I searched for the biaxial strain in the (11-20) plane at which the mean nearest-neighbour distance of Ge5Sn3 (P3m1) is 2.554 Å, give or take 0.002 Å, using PET-OMat-S in UPET. Only -3, -2, -1 and 0 % are available as settings for these runs.

The run at 0 % came first, with 2.585 Å. With the current value too high, and given that stretching a crystal usually moves its atoms apart, the sensible next step was -1 %. It produced 2.569 Å. A linear estimate from the last two runs gives about -1.9 %. Running at -2 %, the nearest setting available, gave 2.554 Å. That was close enough, so the search ended after three runs.